### Which of the crystals that contain sulfur has the maximum zone-centre phonon frequency without LO shift we want?

The task is to find, among 13 crystals that contain sulfur, a crystal whose maximum zone-centre phonon frequency without LO shift is 527.61 cm⁻¹ within 9.00 cm⁻¹. I run vdW-DF-cx in SIESTA for one candidate after another. From earlier calculations I already know the mean nearest-neighbour distance of every candidate:

| candidate | mean nearest-neighbour distance (Å) |
|---|---|
| WS2 (R3m) | 2.42 |
| CrSBr (Pmmn) | 2.42 |
| GaInS2 (R3m) | 2.46 |
| GaInS2 (P-6m2) | 2.46 |
| MgZnSeS (P3m1) | 2.42 |
| ZnSnS2 (P4mm) | 2.53 |
| ZrS2 (fluorite) | 2.69 |
| KTaS3 (R3c) | 2.46 |
| NaTaS3 (R3c) | 2.40 |
| ScInCS (P3m1) | 2.22 |
| TiS3 (P2_1/m) | 2.27 |
| TaAgS3 (R3c) | 2.36 |
| VS2 (CdI2 type) | 2.35 |

Among crystals that contain sulfur, earlier results show that a larger mean nearest-neighbour distance mostly comes with a lower maximum zone-centre phonon frequency without LO shift. So I use the mean nearest-neighbour distance to decide which candidate to try.

1. Starting with GaInS2 (R3m), I find 327.33 cm⁻¹.
2. I need a higher value, so I go to a crystal with a smaller mean nearest-neighbour distance. For ScInCS, with 2.22 Å, I get 615.64 cm⁻¹.
3. From a linear estimate through the last two results, I expect the target near a mean nearest-neighbour distance of 2.29 Å. The closest remaining candidate is TiS3, at 2.27 Å. It yields 524.01 cm⁻¹.

It matches the target of 527.61 cm⁻¹ within the tolerance, so this is the crystal I was looking for.